The search is for one of 14 crystals that contain nitrogen with an effective electron mass of 0.78 mₑ, give or take 0.03 mₑ. Each candidate is calculated in turn with LDA in SIESTA. Before these calculations, the structures had been relaxed with r2SCAN. We can start from earlier results, which give the following values of band gap for the candidates.

| candidate | structure | band gap (eV) |
|---|---|---|
| ZnCd2WN4 | Pc | 1.5 |
| Y2ScInN4 | Cmme | 0.7 |
| Sc3In4BN8 | P3m1 | 0.6 |
| Ga3InN4 | Cm | 1.1 |
| MgGe2SnN4 | Cm | 0.8 |
| Y2ScInN4 | Cccm | 0.7 |
| Sc3GaN4 | C2/m | 0.5 |
| Hf3Ge3N8 | P-6 | 1.5 |
| Zr3Ge3N8 | P-6 | 1.4 |
| Cd3WN4 | Pmn2_1 | 1.2 |
| YIn4N5 | I4/m | 0.5 |
| Mg2TaN3 | C2/m | 1.1 |
| YSc2InN4 | C2/m | 0.8 |
| Zr3Ge3N8 | R3 | 2.2 |

Previous results give us a rule of thumb for crystals that contain nitrogen. When their band gap is larger, their effective electron mass is mostly larger too, and this guides the choice.

Our first calculation, for Sc3In4BN8, gives 0.20 mₑ. The result is below the target, so we turn to a crystal with a larger band gap, namely Zr3Ge3N8 (P-6) (1.4 eV), which gives 0.34 mₑ. Since the value falls short, we look for a larger band gap and choose Zr3Ge3N8 (R3), with 2.2 eV. Its result is 1.46 mₑ. That is too high, so the next pick has a smaller band gap: ZnCd2WN4, at 1.5 eV. It gives 0.79 mₑ. That matches the target of 0.78 mₑ, so this crystal is the one the search was after.